Finding the wanted elastic constant C44 among crystals of space group P-43m that contain antimony

The task is to find, among 10 crystals of space group P-43m that contain antimony, a crystal with an elastic constant C44 of 29.0 GPa, to within 1.0 GPa. Each candidate is calculated separately with PET-OMAD-S in UPET 0.3.1. Known values of the formation energy from earlier calculations are given for all candidates in the table below.

| candidate | formation energy (eV/atom) |
|---|---|
| In4SbP3 | -0.135 |
| Al4SbP3 | -0.406 |
| Ga4SbP3 | -0.282 |
| Al4Sb3P | -0.192 |
| AlIn3Sb4 | -0.081 |
| B4SbP3 | -0.141 |
| Mg3Cu3Sb4 | -0.003 |
| Al4Sb3As | -0.179 |
| Al4SbAs3 | -0.331 |
| Cu3SbTe4 | 0.054 |

Earlier results for crystals of space group P-43m that contain antimony suggest a rule. Those with a higher formation energy mostly show a lower elastic constant C44, and this steers the choice. We start with Al4SbAs3 and obtain an elastic constant C44 of 44.7 GPa. This is too high, so the next candidate has a higher formation energy: Al4Sb3P, with -0.192 eV/atom. It gives 38.1 GPa. Drawing a straight line through the last two results gives a formation energy of about 0.000 eV/atom for the target. Next, then, is Mg3Cu3Sb4 (-0.003 eV/atom), with 7.7 GPa. A straight line through the last two results puts the target at a formation energy of about -0.135 eV/atom. Of those left, In4SbP3 comes nearest (-0.135 eV/atom), and it gives 36.3 GPa. The last two results, joined by a straight line, point to a formation energy near -0.101 eV/atom. Running AlIn3Sb4, whose formation energy of -0.081 eV/atom is the nearest among those left, gives 28.9 GPa. This crystal meets the target of 29.0 GPa, and the search stops here.